## Search over strain along [010] under uniaxial stress for a chosen mean nearest-neighbour distance of WMoN2 (Imm2)

Target: a mean nearest-neighbour distance of 2.174 Å for WMoN2 (Imm2), within 0.001 Å. Setting varied: strain along [010] under uniaxial stress. Each run is calculated with MACE-MPA-0 in MACE 0.3.16. The set of permitted settings is limited to -2.4, -1.2, 0, +1.2 and +2.4 %.

The first run, at 0 %, gives 2.159 Å. The current value is too low. Since stretching a crystal usually moves its atoms apart, the next run uses +2.4 %, which gives 2.174 Å. The target of 2.174 Å is met within the tolerance after two runs.